For MgZn3O4 (Pm), we are looking for the share of Zn replaced by Cd that gives a lattice parameter a of 5.19 Å within 0.02 Å. Each run is an r2SCAN calculation in VASP. We can carry out the calculations at 0, 33.3, 66.7 and 100 %, and at no other settings.

Starting from 33.3 %, we get 5.36 Å. Since the value is too high and one run can't show the direction, we checked 100 % as well, which gives 5.63 Å. The value moved away from the target, so the next run is on the other side, at 0 %, giving 5.19 Å. With that inside the tolerance, we can stop. The search used three runs altogether.

For reference, the full set of runs follows in the order they were carried out.

| share replaced (%) | a (Å) |
|---|---|
| 33.3 | 5.36 |
| 100 | 5.63 |
| 0 | 5.19 |